Finding the strain along [0001] under uniaxial stress that gives SiO2 (P3_221) its target volume per atom

The question for SiO2 (P3_221) is at which strain along [0001] under uniaxial stress its volume per atom reaches 12.52 Å³, within 0.01 Å³. We are answering it with Vashishta calculations in LAMMPS. The available settings are -2, -1, 0, +1 and +2 %, and nothing in between can be run.

We started at 0 % and got 12.58 Å³. So far the result is too high. Since stretching a crystal usually gives it more volume, we moved to -2 % next, and that gave 12.46 Å³.

Following a straight line through the last two runs, the target should be near -1.0 %. At -1 %, the nearest setting available, we get 12.52 Å³. With that inside the tolerance, we can stop. The search used three runs altogether.

For reference, the full set of runs follows in the order they were carried out.

```
strain (%)  volume per atom (Å³)
0                          12.58
-2                         12.46
-1                         12.52
```